# Matching a target Young's modulus within a set of crystals of space group P4/mmm that contain tin

Among 14 crystals of space group P4/mmm that contain tin, we look for one with a Young's modulus of 60 GPa within 8 GPa, calculating the Young's modulus with MACE-MPA-0 in MACE for one candidate at a time. Previous calculations already determine the volume per atom for every candidate, which the table summarises.

| candidate | volume per atom (Å³) |
|---|---|
| FeRe2SnC | 13.0 |
| Ba3Nb2SnO9 | 14.6 |
| FeNi6Sn | 12.0 |
| LiSn2BiO6 | 13.4 |
| Ba2ZrSnSe6 | 30.4 |
| ScPtSn2 | 20.5 |
| Ca2TiSnO6 | 12.6 |
| Ba3ZrSn2O9 | 14.9 |
| Ba2ZrSnO6 | 15.0 |
| Ba2ZrSnS6 | 25.8 |
| InNi6Sn | 13.0 |
| MgZnSn2O4 | 14.0 |
| Ba3TaSn2O9 | 14.8 |
| MgSnTe2 | 30.0 |

Earlier results for crystals of space group P4/mmm that contain tin show that those with a larger volume per atom mostly have a lower Young's modulus. This guides the choice of candidates. The first candidate is Ba3ZrSn2O9, and its Young's modulus comes out as 206 GPa. To bring the result down, we take a crystal with a larger volume per atom, namely Ba2ZrSnS6 at 25.8 Å³. Its result is 72 GPa. Since the result is too high, the next candidate has a larger volume per atom. We choose MgSnTe2 (30.0 Å³) and obtain 52 GPa. The value lies within the tolerance, so this is the crystal in question and no further candidates need checking.